Finding the biaxial strain in the (100) plane that gives HfO2 (Pnma) a desired band gap

The question addressed here is at which biaxial strain in the (100) plane the band gap of HfO2 (Pnma) reaches 3.63 eV, within 0.01 eV, and it is answered by r2SCAN+rVV10 calculations in VASP. The crystal structures used in these calculations had previously been relaxed with r2SCAN. Calculations are available only at -2.25, -1.5, -0.75 and 0 %, so the answer can be given only in terms of these settings.

The first run, at -1.5 %, gives 3.72 eV.

Since the result is too high and the direction of change is not yet known, a second run is carried out at -0.75 %, which yields 3.82 eV.

Drawing a straight line through the two most recent runs places the target at roughly -2.18 %, so the next run is made at the nearest available setting, -2.25 %, and gives 3.63 eV.

Since this agrees with the target of 3.63 eV within the tolerance, no further runs are needed.